Tuning the density of SrNbO3 (cubic perovskite) by biaxial strain in the (001) plane

The biaxial strain in the (001) plane is varied until the calculated density of SrNbO3 (cubic perovskite) comes within 0.02 g/cm³ of 5.37 g/cm³. All runs use PET-OMat-S in UPET. Results may be obtained at -2.4, -1.2, 0, +1.2 and +2.4 %, but not at intermediate or other settings.

The search begins at -1.2 %, where the result is 5.65 g/cm³. At this stage the result was too high. It is known that stretching a crystal usually lowers its density. Accordingly, the search moved to 0 %, where the calculated value was 5.55 g/cm³. Drawing a straight line through the two latest results gives about +2.2 % for the target. The run is made at +2.4 %, the nearest available setting, and yields 5.36 g/cm³. This result lies within the tolerance, and the search ended.